# Search among crystals of space group P2_1 for a target lattice parameter a

I looked among 10 crystals of space group P2_1 for a lattice parameter a of 5.140 Å, within 0.060 Å. The lattice parameter a was calculated for one candidate after another, with PET-OMat-S+D3(BJ) in UPET. The table below gives the known mean atomic mass of every candidate.

```
candidate,mean atomic mass (u)
ScGaInN3,45.25
CrI2,101.93
ScAlInN3,38.13
AlGaInN3,42.26
AlInBN3,32.44
YTaO4,55.64
CoIrSi2,76.83
AlInAsN3,43.12
HfTiO4,48.39
YAlInN3,45.45
```

For crystals of space group P2_1, earlier results indicate that a higher mean atomic mass mostly goes with a smaller value of lattice parameter a, and I chose the candidates with this in mind.

1. The first candidate is YAlInN3, and its lattice parameter a comes out as 6.054 Å.
2. The result lies above the target, so the next candidate was CoIrSi2, with a higher mean atomic mass of 76.83 u. Its result is 4.553 Å.
3. The result lies below the target, so the next candidate was YTaO4, with a lower mean atomic mass of 55.64 u. Its result is 5.155 Å.

This crystal is the one I was looking for.